Here is the search for a band gap of 0.909 eV, within 0.080 eV, among 13 crystals that contain nitrogen. Each candidate was calculated in turn with HSE06 in the unnamed code. Before these calculations, I relaxed the structures with PBEsol.

For guidance I had the mean atomic mass of all candidates already, as in this table.

```
candidate,mean atomic mass (u)
CrWN2 (R-3m),65.96
TaNF (Cmmm),71.32
ScGa2In3N6 (Cm),51.08
Gd2I2NCl (P-4m2),102.96
GaIn3SbN3 (Pm),72.25
Sr6SeCN2 (P4/mmm),64.47
Hf3TiN4 (Pm-3m),79.92
Sc3Al5N8 (Pm),23.86
Sc3GaN4 (C2/c),32.58
YSc4N5 (I4/m),33.88
ScAlIn4As5N (P3m1),76.65
Ta2NbVN4 (P3m1),70.22
Ti5In2CoN2 (I4/mmm),55.59
```

For crystals that contain nitrogen, previous results suggest that the mean atomic mass and the band gap mostly move in opposite directions. Candidates with a higher mean atomic mass should therefore have a smaller band gap, and I chose on that basis.

The first candidate was Ti5In2CoN2, and its band gap came out as 0.000 eV. The value was below the target. Going to a lower mean atomic mass meant YSc4N5, at 33.88 u, which gave 0.942 eV. That matches the target of 0.909 eV, so the search among the crystals ended here after two runs.